Among 10 bismuth-doped crystals that contain selenium, a crystal with a substitution energy of 2.38 eV is sought, with a tolerance of 0.10 eV. Each candidate is calculated in turn, using r2SCAN+D3(BJ) in the unnamed code. The candidates are listed below together with their change in volume per atom. Each value is taken from earlier calculations.

| candidate | crystal structure | defect | change in volume (%) |
|---|---|---|---|
| TaSe2 | P-6m2 | Bi-doped, cell of 36 atoms | 0.750 |
| Ga3Se2S | P3m1 | Bi-doped, cell of 36 atoms | 1.984 |
| WMoSeS3 | P3m1 | Bi-doped, cell of 24 atoms | 5.471 |
| HfPtTe2Se2 | P3m1 | Bi-doped, cell of 24 atoms | −1.397 |
| Nb2Sn2SeS7 | P3m1 | Bi-doped, cell of 36 atoms | 3.007 |
| Ta2Sn3Se10 | C2/m | Bi-doped, cell of 30 atoms | 1.311 |
| WSeS | P-6m2 | Bi-doped, cell of 24 atoms | 2.449 |
| HfSe2 | CdI2 type | Bi-doped, cell of 27 atoms | 0.929 |
| Zr3TiTe7Se | P3m1 | Bi-doped, cell of 36 atoms | −0.815 |
| GaInTeSe | R3m | Bi-doped, cell of 28 atoms | −0.530 |

Earlier results for bismuth-doped crystals that contain selenium show that those with a larger change in volume per atom mostly have a higher substitution energy. This guides the choice of candidates.

The first calculation is for Bi-doped HfPtTe2Se2. It yields a substitution energy of 0.59 eV. Being below the target, this calls for a candidate with a larger change in volume per atom. Bi-doped TaSe2, at 0.750 %, gives 2.40 eV. After two runs, Bi-doped TaSe2 is found to meet the target, with 2.40 eV.